Matching a target band gap within crystals of four elements

The search covers 9 crystals of four elements. The goal is a band gap of 1.01 eV within 0.10 eV, calculated for each candidate in turn with r2SCAN+D3(BJ)-ATM in the unnamed code.

We start from known values. The next table gives the formation energy of each candidate from earlier work.

| candidate | formation energy (eV/atom) |
|---|---|
| Sr2TaAlO6 (Fm-3m) | −3.4182 |
| ZrTi2Ta2Si5 (R3m) | −0.3714 |
| ReMo3Se3S5 (P3m1) | −0.7798 |
| Ba2NbBiO6 (P4/mmm) | −2.5903 |
| K3Ta2NbS9 (P4/mmm) | −1.2470 |
| LaScAl2O6 (P4/mmm) | −3.4184 |
| AlGaAg2O4 (R-3m) | −1.8131 |
| Ca2ScTaO6 (Fm-3m) | −3.4019 |
| Zn4SiSnO8 (F-43m) | −1.8904 |

Among crystals of four elements, those with a higher formation energy mostly have a smaller band gap in earlier results, and this guides our choice.

For ZrTi2Ta2Si5, the first candidate, you obtain 0.00 eV. That is too low, so the next candidate has a lower formation energy: K3Ta2NbS9, with −1.2470 eV/atom. It gives 0.00 eV. The result lies below the target. You move to a lower formation energy and pick Zn4SiSnO8 (−1.8904 eV/atom), which yields 2.08 eV. A straight line through the last two results puts the target at a formation energy of about −1.5594 eV/atom. Of the candidates left, AlGaAg2O4 comes nearest with −1.8131 eV/atom, and it gives 1.47 eV. After four runs, the search stops. The results and the search rule put the formation energy of the wanted crystal between −1.8131 eV/atom and −1.2470 eV/atom. No untried candidate falls in this window, so the search returns no crystal. Of all results, AlGaAg2O4 comes closest, with 1.47 eV.